The biaxial strain in the (0001) plane at which the volume per atom of MgTe (wurtzite) reaches 33.75 Å³ within 0.06 Å³ is sought. It is determined by PBE calculations with GPAW. Runs are restricted to -1.5, -0.75, 0, +0.75 and +1.5 %, and no other settings can be used.

The calculation at 0 % yields 34.38 Å³. It is known that stretching a crystal usually gives it more volume. With the current value too high, −1.5 % was therefore chosen next, and 33.77 Å³ was obtained. With this, 33.75 Å³ is matched within the tolerance after two runs, and the search is closed.